This record asks which of 14 crystals of four elements has a Debye temperature of 320.5 K, to within 20.0 K. The Debye temperature is calculated for one candidate at a time with PET-MAD-S 1.6 in UPET.

For each candidate, the volume per atom is already known from earlier calculations and is given here.

| candidate | structure | volume per atom (Å³) |
|---|---|---|
| HfTiSiGe | Pm | 16.5 |
| KSn2AsBr2 | P-6m2 | 31.0 |
| Ti2NbVN4 | Cmmm | 9.6 |
| Al5Ga3As4P4 | Cm | 22.1 |
| Ta2Nb2PN3 | C2 | 12.2 |
| Ga3In3Sb5As | Cm | 30.8 |
| Ca3Ag3AsP2 | P-6 | 20.4 |
| MgGeSbAs | P-4 | 27.9 |
| LiAl2AgSe4 | I-4 | 23.9 |
| Hf2TiNbC4 | C2/m | 11.5 |
| K2CaMgF6 | Fm-3m | 14.7 |
| Mg2Zn3SeS4 | I-4m2 | 21.4 |
| TaNb3Si3Ge | Pm | 16.3 |
| TiWSiC | R3m | 12.9 |

Among crystals of four elements, a larger volume per atom has mostly gone with a lower Debye temperature in earlier results. The search used this as a guide.

1. The search begins with KSn2AsBr2, whose Debye temperature comes out at 193.8 K.
2. The value is below the target, so LiAl2AgSe4 is chosen for its smaller volume per atom of 23.9 Å³. Its result is 249.4 K.
3. Taking the last two results as points on a straight line places the target at a volume per atom near 14.8 Å³. With 14.7 Å³, K2CaMgF6 is the nearest remaining candidate. It gives 448.8 K.
4. On a linear estimate the target corresponds to a volume per atom of about 20.6 Å³. Among those left, Ca3Ag3AsP2 lies closest with 20.4 Å³. Its result is 337.5 K.

As this is close enough to the target of 320.5 K, no further crystals were examined.